The goal is to find, among 13 crystals that contain carbon, one with a density of 7.110 g/cm³ to within 0.300 g/cm³. We compute the density candidate by candidate, using PBE in CP2K.

Already known for each candidate is its mean atomic mass, shown below.

```
candidate         mean atomic mass (u)
Si7Ge8C (Cm)                     49.35
Fe3HgC (Pm-3m)                   76.03
Hf2Nb3CN4 (Immm)                 70.37
TaWMo2C4 (P-6m2)                 75.59
Li2Mg2CO (R3m)                   15.08
Nb4C5 (I4/m)                     47.96
TaSiSnC (Pmm2)                   84.94
Si2SnC (Pmm2)                    46.72
Si10GeC (Cm)                     30.46
Zr4Nb2C3N3 (Pm)                  52.40
LaNbInC (P6_3mc)                 89.66
ZrVC2 (R-3m)                     41.55
Ge5C3 (P-43m)                    49.90
```

Here is what guides the choice: among crystals that contain carbon, a higher mean atomic mass mostly goes with a higher density, going by earlier results.

1. First up is ZrVC2, at 6.339 g/cm³.
2. Below the target. Next is Nb4C5, whose mean atomic mass is higher at 47.96 u, giving 6.494 g/cm³.
3. Drawing a straight line through these two points, the target falls near a mean atomic mass of 73.43 u. Closest among the remaining crystals is TaWMo2C4 (75.59 u), which gives 10.154 g/cm³.
4. A linear estimate from the last two results suggests a mean atomic mass of roughly 52.61 u. The nearest remaining candidate is Zr4Nb2C3N3, with 52.40 u, and it gives 7.157 g/cm³.

That matches 7.110 g/cm³, so the search ends here after four runs.